For Sr2ZrNbO6 (P4/mmm), the pressure is adjusted until the density comes to 5.302 g/cm³, within 0.010 g/cm³. The density is calculated with SevenNet-0 in SevenNet. Runs are available only at 0, 2, 4 and 8 GPa.

At 8 GPa, the first run gives 5.553 g/cm³. So far the result is too high. Because pressure raises the density, the search moved to 4 GPa. That run gave 5.433 g/cm³. From a straight line through the last two runs, the target lies at about −0.4 GPa. At 0 GPa, the nearest setting, the result is 5.303 g/cm³. The target of 5.302 g/cm³ is reached within the tolerance. The search ends here after three runs.